A search was made for the thickness of a film with (001) faces that brought the electron affinity of CdO (rock salt) to 4.79 eV, within 0.01 eV, using calculations with r2SCAN in VASP. Only the settings 7.1, 9.4, 11.8 and 14.1 Å were accessible to the calculations.

The search began at 9.4 Å, where the result was 4.76 eV. Being too low, the result called for a second run, since one run alone did not indicate the direction. At 14.1 Å, the value was 4.82 eV. Since the target fell between the values at 9.4 Å and 14.1 Å, an intermediate setting, 11.8 Å, was chosen next. The result was 4.79 eV. As this was within the tolerance, the search stopped at that point.